To find where the volume per atom of AlInB2P4 (Amm2) equals 16.526 Å³ within 0.010 Å³, we vary the strain along [001] under uniaxial stress and calculate each setting with PBEsol in VASP. We compute this quantity only at -1, 0, +1 and +2 %.

We start at 0 % and obtain 16.591 Å³.

So far the value is too high. The known trend that stretching a crystal usually gives it more volume points toward -1 %, and the run there produces 16.529 Å³. The result meets the tolerance, and no further runs are needed.